This search covers 15 crystals that contain vanadium. The target is a transverse speed of sound of 1.6 km/s, within 0.1 km/s. SevenNet-l3i5 calculations in SevenNet 0.13.0 are run for one candidate at a time.

Each candidate's mean atomic mass is already known. The table below shows these values.

| candidate | structure | mean atomic mass (u) |
|---|---|---|
| V6FePt | Pm-3 | 70 |
| Ba2TiVO6 | P4/mmm | 47 |
| TiV3O8 | C2/m | 27 |
| VNiSb | half-Heusler | 77 |
| VNiAs | half-Heusler | 62 |
| V4Co4SiGe3 | P-43m | 57 |
| VMoC | R3m | 53 |
| TiVO4 | I4_1md | 27 |
| VGaGe | Fdd2 | 64 |
| Ta2VN3 | R32 | 76 |
| Ta3Nb4VN8 | Cm | 67 |
| VWO5 | Cc | 45 |
| HfVNi2 | P4/mmm | 87 |
| Li2NbVO6 | R-3 | 25 |
| VNiSi | half-Heusler | 46 |

Among crystals that contain vanadium, a higher mean atomic mass mostly goes with a lower transverse speed of sound. The search uses this rule to choose the next candidate. The calculation for Ta2VN3 comes first. It yields 3.2 km/s. The value is above the target. The next candidate needs a higher mean atomic mass. HfVNi2 has 87 u and gives 1.6 km/s. This crystal meets the requirement. The search ends after two runs.